# Finding the strain along [110] under uniaxial stress at which KTaO3 (cubic perovskite) reaches a set minimum direct gap

Aim of these runs: find the strain along [110] under uniaxial stress at which the minimum direct gap of KTaO3 (cubic perovskite) comes to 4.089 eV within 0.005 eV. Method: HSE06, program: VASP. Before these calculations I had relaxed all crystal structures with r2SCAN. The settings available to me are 0, +0.5, +1 and +1.5 %, and no others.

First run at 0 %: 4.153 eV. My first run was at one end of the range of settings, and its value came out too high. That leaves only settings on one side, so I ran +0.5 % next. It gives 4.120 eV. Drawing a straight line through the last two results, I expect the target near +0.97 %. I run the closest setting, +1 %, and get 4.086 eV. That is inside the tolerance, and I need no further runs.